Find the biaxial strain in the (100) plane for which the mean nearest-neighbour distance of In2SiGeO7 (Cm) is 1.7814 Å, to within 0.0006 Å. The mean nearest-neighbour distance comes from PBE calculations in VASP. The available settings are -1.5, -0.75, 0, +0.75 and +1.5 %. There are no runs at any other setting.

The first run is at 0 % and gives 1.7746 Å.

Current value: too low. The physics says that stretching a crystal usually moves its atoms apart, so the next setting is +0.75 %, and it yields 1.7779 Å.

On a straight line through the last two results, the target sits at about +1.55 %. At +1.5 %, the nearest setting, we get 1.7815 Å.

That is within the tolerance, so the search stops here.